### Dependence of the density of TiNbW2C4 (Pmm2) on pressure

This section determines the pressure required for TiNbW2C4 (Pmm2) to reach a density of 10.81 g/cm³ within 0.03 g/cm³. All runs were performed in VASP at the r2SCAN level. The runs are restricted to the settings 0, 5, 10 and 15 GPa.

The first run, at 0 GPa, gave 10.65 g/cm³. Because pressure raises the density, a result that is too low indicates on which side the next setting lies. 10 GPa was therefore run, giving 10.99 g/cm³. A straight line through the last two runs reaches the target at about 4.7 GPa. The nearest available setting, 5 GPa, gave 10.83 g/cm³. With this result inside the tolerance, the search was concluded after three runs.